Finding the biaxial strain in the (010) plane at which CuAg2Sn (Pmm2) reaches a target density

Goal: find the biaxial strain in the (010) plane that gives CuAg2Sn (Pmm2) a density of 9.040 g/cm³, to within 0.010 g/cm³. Method: PBE in VASP. Runs are possible only at 0, +1, +2 and +3 %.

We start at 0 %. The result is 9.222 g/cm³.

The current result is too high. We know that stretching a crystal usually lowers its density. So we move to +1 %. The result there is 9.138 g/cm³.

A straight line through the last two runs reaches the target at about +2.2 %. The nearest available setting is +2 %. It gives 9.040 g/cm³.

This meets the target of 9.040 g/cm³. The search took three runs.